### A crystal with a chosen mean nearest-neighbour distance among crystals of space group I4/mmm

This search covers 16 crystals of space group I4/mmm. The target mean nearest-neighbour distance is 2.71 Å, within 0.01 Å. Candidates are calculated one after the other with EAM in LAMMPS. Each candidate's mean atomic mass is already available:

```
candidate  mean atomic mass (u)
Co3Ag                      71.2
Al3Cu2                     41.6
Al5Ni2                     36.0
AuPt2                     195.7
TaW2                      182.9
Co                         58.9
Fe4Pd                      66.0
Co2NiAg                    71.1
Fe2CoPd                    69.3
AuPd3                     129.1
Co2Cu                      60.5
Ag2Au                     137.6
FePdPt2                   138.1
Cu2Pb                     111.4
AgPb3                     182.4
TiMo2                      79.9
```

For crystals of space group I4/mmm, earlier results link mean atomic mass and mean nearest-neighbour distance. A higher mean atomic mass mostly comes with a larger mean nearest-neighbour distance. The choice below follows this.

Start with AuPt2. The run gives 2.77 Å. This is too high. The next choice is AgPb3, whose mean atomic mass is lower, at 182.4 u. It gives 3.36 Å. The result of AgPb3 contradicts the rule of thumb. It lies further from the target. The mean atomic mass is not the only factor. The search goes on. As the result is too high, Al5Ni2 is calculated next, its mean atomic mass of 36.0 u being lower. It yields 2.56 Å. A straight line through the last two results puts the target at a mean atomic mass of about 63.4 u. Closest among those left is Fe4Pd (66.0 u), which gives 2.49 Å. Fe4Pd moved the value away from the target, against the rule of thumb. The mean atomic mass alone does not decide the result. The search continues. Because the result is too low, Cu2Pb is calculated next, as its mean atomic mass of 111.4 u is higher. It gives 2.71 Å. This is the crystal we were looking for. No further candidate is needed.